The aim is to find the strain along [1-100] under uniaxial stress that brings the transverse strain of SiC (P3m1) to 0.35 % with a tolerance of 0.03 %. Calculations are carried out at the EDIP level in LAMMPS 22 Jul 2025. The settings considered here are limited to -1.6, -0.8, +0.8 and +1.6 %.

A first run is performed at +1.6 % and gives −0.34 %. The result to date is too low. It is established that a crystal that is stretched in one direction usually shrinks across it, so the search continues with +0.8 %, for which a value of −0.17 % is obtained. The last two runs, joined by a straight line, indicate a setting of about −1.65 %. The nearest available choice is −1.6 %, returning 0.36 %. The result agrees with 0.35 % to within the tolerance, so the search ends here, after three runs in total.